## Search of films that contain hafnium for a wanted ionisation energy

The question is which of 13 films that contain hafnium has an ionisation energy of 4.04 eV, within 0.10 eV. The ionisation energy is calculated with PBEsol in the unnamed code, one candidate at a time.

Here is the mean nearest-neighbour distance for each candidate, taken from earlier calculations:

```
candidate,crystal structure,film,mean nearest-neighbour distance (Å)
ZrHf3O8(100),Cmmm,10.3 Å,2.01
La2MgHfO6(11-20),R-3,5.7 Å,2.05
ThHfAg2P2O2(100),–,"8 Å, Hf at the surface",2.32
HfTiO4(001),C2/m,14.4 Å,1.92
Zr4HfSe10(10-11),R-3m,8.5 Å,2.58
HfCu2Se3(110),C2/m,3.7 Å,2.35
Hf2N2O(100),C2/m,17.8 Å,2.09
K4HfCS6(010),Imm2,5.7 Å,2.36
Sr2ZrHfO6(100),I4/m,8.6 Å,2.11
HfSnO4(100),Cmmm,10.2 Å,2.02
ScHfTaO6(100),P4_2nm,4.8 Å,1.91
BaHfAs2(11-20),R-3m,4.0 Å,2.74
HfSi4C5(100),I-4,10.6 Å,1.87
```

Going by earlier results for films that contain hafnium, those with a larger mean nearest-neighbour distance mostly have a lower ionisation energy. This guides which one to try.

A first run on HfTiO4(001) yields 6.23 eV.

Too high. Moving to a larger mean nearest-neighbour distance, the next candidate is K4HfCS6(010) at 2.36 Å, giving 4.07 eV.

With that, the search is over, since this crystal meets the target within tolerance.